Calculations with PBEsol in GPAW, made for one candidate at a time, are to find which of 9 films that contain calcium has a maximum atomic spin moment of 2.7 μB, within 0.1 μB. For each candidate the density of states near the Fermi level is already known from earlier work of this kind and appears in the table that follows.

```
candidate        crystal structure                    film  DOS within 0.2 eV of the Fermi level (states/eV per atom)
CaCo2As2(101)                    –  7 Å, As at the surface                                                      0.604
CaMn2Ge2(100)               I4/mmm                   3.9 Å                                                      0.753
CaFe2AsP(100)                 I4mm                   7.7 Å                                                      0.830
CaMnSn(100)                 P4/nmm                   6.7 Å                                                      0.842
CaMnSi(100)                 P4/nmm                   7.8 Å                                                      0.604
CaMn2Sb2(11-20)              P-3m1                   8.3 Å                                                      0.920
CaMnFeAs2(100)               I-4m2                   5.7 Å                                                      0.725
CaCoNiP2(100)                I-4m2                   5.7 Å                                                      0.716
CaMn2P2(11-20)               P-3m1                   3.7 Å                                                      0.568
```

Earlier results for films that contain calcium show that those with a higher density of states near the Fermi level mostly have a larger maximum atomic spin moment. This relation guides the choice among the candidates. The calculation for the first candidate, CaMnSn(100), yields 3.3 μB. Since the value is too high, CaMn2Ge2(100) is chosen next for its lower density of states near the Fermi level of 0.753 states/eV per atom. It yields 2.9 μB. A straight line through the last two results puts the target at a density of states near the Fermi level of about 0.709 states/eV per atom. Among the crystals left, CaCoNiP2(100) comes nearest, with 0.716 states/eV per atom, and it gives 0.0 μB. A straight line through the last two results suggests a density of states near the Fermi level near 0.750 states/eV per atom. CaMnFeAs2(100), at 0.725 states/eV per atom, is the nearest remaining candidate and yields 2.8 μB. With this result the search is complete after four runs, and this crystal is the one sought.